Which of these 10 films that contain barium reaches an electron affinity of 1.146 eV, within 0.070 eV? Candidates are calculated singly with PBE in VASP.

Below, band gap for each candidate, taken from earlier calculations.

| candidate | crystal structure | film | band gap (eV) |
|---|---|---|---|
| BaF2(111) | fluorite | 10.8 Å | 6.1 |
| Ba3BiN(10-10) | P6_3/mmc | 6.7 Å | 0.4 |
| BaLaGaO4(100) | I4mm | 9.9 Å | 2.0 |
| Ba2CaMoO6(110) | Fm-3m | 9.0 Å | 1.9 |
| BaCd2BiSb(11-20) | P3m1 | 7.4 Å | 0.2 |
| BaHfBiSb(11-20) | R3m | 4.4 Å | 0.8 |
| BaCd2Sb2(11-20) | P-3m1 | 4.9 Å | 1.1 |
| BaSrZrHfO6(100) | I-4 | 5.9 Å | 3.5 |
| BaO2(001) | I4/mmm | 3.5 Å | 2.8 |
| BaCdSbF(100) | P4/nmm | 7.0 Å | 0.5 |

Earlier results for films that contain barium show band gap and electron affinity mostly moving in opposite directions: a larger band gap, a smaller electron affinity. The next candidate is chosen accordingly.

The search begins with BaHfBiSb(11-20), giving 3.185 eV. Too high, so the next pick has a larger band gap: BaF2(111), 6.1 eV, giving 1.158 eV. This is the one looked for. It agrees with 1.146 eV within the tolerance.